Searching crystals that contain zinc for a crystal with a wanted formation energy

This search covers 13 crystals that contain zinc and targets a formation energy of −1.0803 eV/atom within 0.0600 eV/atom. The formation energy is calculated for each candidate in turn, with PBEsol in Quantum ESPRESSO 7.5.

Earlier calculations provide the following mean nearest-neighbour distances for the candidates.

\begin{tabular}{lr}
\hline
candidate & mean nearest-neighbour distance (Å) \\
\hline
Mg2Zn3CdO6 (R3) & 1.9827 \\
La2Zn3Ni2Pd2Ge3 (P-3m1) & 2.6454 \\
MgZnIn4O8 (F-43m) & 2.0672 \\
Ca2Zn2SO3 (Pmm2) & 2.1974 \\
Zn4TeSe3 (P3m1) & 2.4596 \\
Zn5Cd2S7 (R3m) & 2.3424 \\
LaZn (CsCl type) & 3.1947 \\
La2Zn6Ge2Sn (Amm2) & 2.6510 \\
Zn2HgO3 (R3) & 2.0039 \\
LaZnNi2 (P6\_3/mmc) & 2.6005 \\
MgZnW2O6 (R3) & 1.9914 \\
ZnCd2Br4F2 (I4/mmm) & 2.3209 \\
Zn2Al3GaO8 (R-3m) & 1.9296 \\
\hline
\end{tabular}

Since earlier results for crystals that contain zinc mostly pair a larger mean nearest-neighbour distance with a higher formation energy, we choose candidates accordingly. The first result, for Zn5Cd2S7, is −0.7425 eV/atom. The value is above the target. The next candidate should have a smaller mean nearest-neighbour distance. Ca2Zn2SO3 has 2.1974 Å, and it gives −1.8124 eV/atom. Fitting a straight line to the last two results gives a mean nearest-neighbour distance near 2.2966 Å. Running ZnCd2Br4F2, at 2.3209 Å, yields −1.2247 eV/atom. After three runs, the search ends without a match. The results so far, together with the rule guiding the search, place the wanted mean nearest-neighbour distance between 2.3209 Å and 2.3424 Å, but none of the untried candidates falls in that range. The closest result was that of ZnCd2Br4F2, at −1.2247 eV/atom.